**Search over biaxial strain in the (001) plane for the Fermi velocity of PdPtW (Imm2)**

Target: Fermi velocity of 5.128 ×10⁵ m/s for PdPtW (Imm2), within 0.004 ×10⁵ m/s. Setting to vary: biaxial strain in the (001) plane. Calculations with PBE in SIESTA. Note on geometry. Relaxed earlier with PBEsol, a different method. The available settings are -3.6, -2.4, -1.2 and 0 %. Nothing in between can be run.

Started at -3.6 %. Result: 5.271 ×10⁵ m/s.

The value from the first run was too high. That run was already at an end of the available settings. So the search moves to the one side left. Next is -2.4 %, with 5.181 ×10⁵ m/s.

A line through the last two points hits the target near -1.7 %. Closest option is -1.2 %. Got 5.136 ×10⁵ m/s.

Step helped, but too small. Continued to 0 %. Value: 5.126 ×10⁵ m/s.

That is within the tolerance. We stop here.